The pressure at which CdS (zinc blende) attains a prescribed change in volume per atom

At which pressure does the change in volume per atom of CdS (zinc blende) come to −8.9 %, within a tolerance of 0.3 %? Calculations with LDA, carried out in GPAW, are used to answer this. Runs were possible at 2, 4, 6 and 8 GPa only, and the discussion below is confined to these settings.

A first run is made at 2 GPa, yielding −2.7 %.

With the initial run placed at the end of the range and its result lying above the target, every remaining candidate setting lies on a single side. Of these, 6 GPa is taken next, and it gives −7.1 %.

A linear estimate based on the last two runs places the target near 7.6 GPa. The closest setting that can be used is 8 GPa, and there the result is −8.9 %.

As this value is within the tolerance of the target, the search is concluded, having required three runs in total.